Searching crystals that contain magnesium for a chosen minimum direct gap

The task is to find, among 10 crystals that contain magnesium, one with a minimum direct gap of 3.154 eV, give or take 0.100 eV. Each candidate is calculated in turn with BLYP in SIESTA 5.4.2. A separate method, PBEsol, was used to relax the structures first.

Before any calculation, the mean atomic mass of every candidate is at hand:

```
candidate  structure  mean atomic mass (u)
Mg2SnO4        P-3m1                    33
MgZn3O4         P3m1                    36
MgZnAl4O8      F-43m                    23
Mg5CdO6         Cmmm                    27
MgZnIn4O8      F-43m                    48
Mg2GeO4        P-3m1                    26
MgSc4ZnO8      F-43m                    28
MgZnGa4O8      F-43m                    35
MgGeO3           R-3                    29
Mg2TiO4        P-3m1                    23
```

In earlier results for crystals that contain magnesium, those with a higher mean atomic mass mostly had a smaller minimum direct gap. This rule shapes which candidate comes next.

1. The first candidate is Mg5CdO6. Its minimum direct gap comes out at 3.559 eV.
2. The result is too high. The next pick is MgGeO3, with a higher mean atomic mass of 29 u. It returns 4.058 eV.
3. The result for MgGeO3 moved away from the target, against the rule of thumb. So the mean atomic mass is not all that counts. The search goes on. Since the value exceeds the target, the next candidate should have a higher mean atomic mass. The choice falls on MgZnGa4O8 (35 u), which gives 3.116 eV.

That makes this crystal the answer. It took three runs to find it.